### Screening crystals that contain germanium for a target effective electron mass

The task is to find, among 10 crystals that contain germanium, one with an effective electron mass of 0.286 mₑ to within 0.020 mₑ. I run PBEsol in VASP for one candidate after another. From earlier calculations I already have the band gap for every candidate:

```
candidate              band gap (eV)
Mg4GeSnSe4O4 (Cm)              0.435
Li4Hf2SiGeO10 (P-4m2)          4.688
TiGeO4 (Pmn2_1)                1.610
Sr2MgGe2O7 (P-42_1m)           3.636
SiGePbN4 (I2_12_12_1)          0.536
Zr3Ge3N8 (P-6)                 1.479
SiGe2SnO8 (P-1)                1.779
Sc2TaNbGe4O16 (C2)             2.982
LaTiAlGeO6 (F-43m)             2.547
Ge2CO6 (C222)                  3.451
```

Earlier results for crystals that contain germanium show that those with a larger band gap mostly have a larger effective electron mass. I use this to choose the next candidate.

The first candidate is Sc2TaNbGe4O16, with an effective electron mass of 2.810 mₑ. The result is above the target. Next is Mg4GeSnSe4O4, with a smaller band gap of 0.435 eV, which gives 0.282 mₑ. The result lies within the tolerance, so this crystal is the one sought.